The aim is to find the pressure at which AsCl5 (C2/m) has an effective electron mass of 0.514 mₑ, to within 0.005 mₑ. I use r2SCAN+D3(BJ) in GPAW 26.7.0. Structures had been relaxed with HSE06+D3 prior to these runs. I can run calculations only at the following settings: 0, 0.5, 1, 1.5 and 2 GPa.

I start at 0 GPa and obtain 0.603 mₑ. My first run used the setting at one end of the range, and its result came out too high. That leaves only settings on one side, so I ran 1 GPa next, which gives 0.534 mₑ. Fitting a straight line to the last two runs, I expect the target near 1.29 GPa. The run at 1.5 GPa, the nearest option, gives 0.511 mₑ. The value is close enough to 0.514 mₑ, so I end the search after three runs.

The table below lists every run described above, in the order I made them.

\begin{tabular}{lr}
\hline
pressure (GPa) & electron mass (mₑ) \\
\hline
0 & 0.603 \\
1 & 0.534 \\
1.5 & 0.511 \\
\hline
\end{tabular}